Which of 14 crystals that contain carbon has an elastic constant C13 of 45.47 GPa, within 5.00 GPa? To find out, the elastic constant C13 is calculated with PBE in the unnamed plane-wave code, one candidate at a time.

What earlier calculations tell us about the formation energy of the candidates is summarised in this table.

| candidate | structure | formation energy (eV/atom) |
|---|---|---|
| SnC | P6_3mc | 0.75 |
| TaSiC2 | P3m1 | -0.06 |
| Nb5C2N3 | R-3m | -0.85 |
| Hf3CN2 | I4/mmm | -1.49 |
| Nb2WCN2 | P3m1 | -0.76 |
| Al2TeC | R3m | 0.03 |
| ZrHfC2 | P4/mmm | -0.95 |
| HfNb3C2N2 | P-6m2 | -0.96 |
| TiZnTeC | R3m | 0.24 |
| Si5C | P3m1 | 0.27 |
| CO2 | P4_12_12 | -0.83 |
| TiSi5C6 | P3m1 | -0.21 |
| ScIn3C3 | P6_3/mmc | 0.53 |
| Ge2Sn3C | P3m1 | 0.48 |

In earlier calculations on crystals that contain carbon, a higher formation energy has mostly been accompanied by a lower elastic constant C13, which gives the search a sensible direction.

The search starts with Nb2WCN2, which gives 143.57 GPa.

That is too high, so the next candidate should have a higher formation energy: ScIn3C3, with 0.53 eV/atom. It gives 51.53 GPa.

Being too high, the result points towards a higher formation energy, so SnC is tried next. Its formation energy is 0.75 eV/atom, and it yields 47.01 GPa.

This is within the tolerance of the target value, so this crystal is the answer.